# Selection by Debye temperature among crystals that contain sodium

The Debye temperature of 11 crystals that contain sodium is calculated one candidate at a time, with PET-OMat-S in UPET, until one comes within 9.0 K of 182.3 K.

Earlier calculations give the following values of volume per atom for the candidates.

| candidate | structure | volume per atom (Å³) |
|---|---|---|
| NaLi2P | Heusler | 15.215 |
| NaAgCl2 | R-3m | 22.605 |
| Na3CrI6 | P-31c | 37.886 |
| NaLiPd6 | C2/m | 15.449 |
| NaFeSb2O6 | R3 | 13.958 |
| NaZnGe | P4/nmm | 21.135 |
| NaGa2CuTe4 | I-42m | 31.580 |
| Na4Li8HgPb3 | Pm-3m | 21.666 |
| NaInS2 | I-42d | 27.582 |
| NaScNi4Si2 | P-6m2 | 15.317 |
| NaIrS2 | P-3m1 | 18.425 |

In selecting candidates, use was made of the observation that crystals that contain sodium with a larger volume per atom mostly have a lower Debye temperature, according to earlier results.

Na4Li8HgPb3 is calculated first and gives 203.2 K. Since the result is too high, NaAgCl2 is chosen next for its larger volume per atom of 22.605 Å³. Its calculated value is 179.6 K. This crystal is therefore the one sought.